To see where the lattice parameter a of CdS (zinc blende) comes to 5.6703 Å within 0.0100 Å, I varied the pressure and calculated each case with r2SCAN in GPAW 26.7.0. Of all the settings, only 0, 2, 4 and 8 GPa are open to me for runs.

At 0 GPa, the first result was 5.8719 Å. The value so far was too high. Since pressure usually shortens the lattice parameters, I knew which side to go to, and the next run at 2 GPa gave 5.8127 Å. A straight line through the last two runs reaches the target at about 6.8 GPa. The nearest setting I could use was 8 GPa, and it gave 5.6730 Å. That falls within the tolerance, so I did not need further runs. It took three runs in all.